The minimum direct gap of Mo2TeSe2S (P3m1) is calculated at several values of biaxial strain in the (0001) plane with PBE+D3(BJ) in VASP, until it reaches 1.322 eV to within 0.009 eV. The settings open to calculation are limited to 0, +0.5, +1 and +1.5 %.

The search begins at 0 %, which gives 1.392 eV. A value above the target from the first run, taken at an end of the range, leaves only one direction open. Next in that direction is +0.5 %, with a result of 1.384 eV.

Continuing in the same direction, the next run at +1 % gives 1.343 eV. The last step went the right way but not far enough, so the next run is at +1.5 %. It gives 1.299 eV. The search stops here with no setting inside the tolerance. Between the neighbouring settings +1 % and +1.5 % the result passes 1.322 eV, and a straight line through the two results reaches it at roughly +1.24 %. The closest actual result is that of +1 %, 1.343 eV.